Adjusting biaxial strain in the (0001) plane to reach a given volume per atom in BN (P-6m2)

This search finds the biaxial strain in the (0001) plane for which BN (P-6m2) reaches a volume per atom of 8.098 Å³, with a tolerance of 0.040 Å³. Runs use rev-vdW-DF2 in Quantum ESPRESSO. Permitted settings for the runs are -4.5, -3, -1.5 and 0 %. Intermediate values are not available.

Starting at 0 % gives 8.906 Å³. The value is too high. Since stretching a crystal usually gives it more volume, the next run uses −3 %, which gives 8.371 Å³. From a straight line through the last two points, the target lies near −4.5 %. At −4.5 %, the nearest setting, the result is 8.102 Å³. This meets the target: −4.5 % gives 8.102 Å³, after three runs.